**Formation energy of AgAu2Pt3 (Amm2) as a function of share of Pt replaced by Pd**

Sought: the share of Pt replaced by Pd that gives AgAu2Pt3 (Amm2) a formation energy of -0.0020 eV/atom ± 0.0030 eV/atom. Method: PBEsol. Program: the unnamed code. Calculations are available only at 0, 33.3, 66.7 and 100 %.

Starting at 66.7 %, the value obtained is -0.0267 eV/atom. This is too low. The direction of the dependence is not yet known, so a second run is made at 33.3 %. It gives -0.0002 eV/atom. This satisfies the tolerance for the target value -0.0020 eV/atom, and the search ends after two runs.